# Bulk modulus of PbSe (rock salt) as a function of share of Se replaced by Te

The share of Se replaced by Te at which PbSe (rock salt) has a bulk modulus of 51.29 GPa (tolerance 0.50 GPa) is determined from a series of PBEsol calculations with GPAW 26.7.0. Calculations are available only at 0, 25, 50, 75 and 100 %.

The first run, at 75 %, gives 47.43 GPa.

The result lies below the target. To find out which way the value moves, a run at 100 % is made, giving 45.38 GPa.

A straight line through the last two results puts the target near 28 %. At 25 %, the nearest setting available, the value is 52.23 GPa.

Runs at 25 % and 75 % enclose the target. The intermediate setting 50 % gives 49.75 GPa.

No available setting reaches 51.29 GPa within the tolerance. The two results that enclose it come from the neighbouring settings 25 % and 50 %. 25 % is the closer one, with 52.23 GPa. Linear interpolation places the target at about 34 %.

The following table lists all runs, ordered by time of execution.

| share replaced (%) | bulk modulus (GPa) |
|---|---|
| 75 | 47.43 |
| 100 | 45.38 |
| 25 | 52.23 |
| 50 | 49.75 |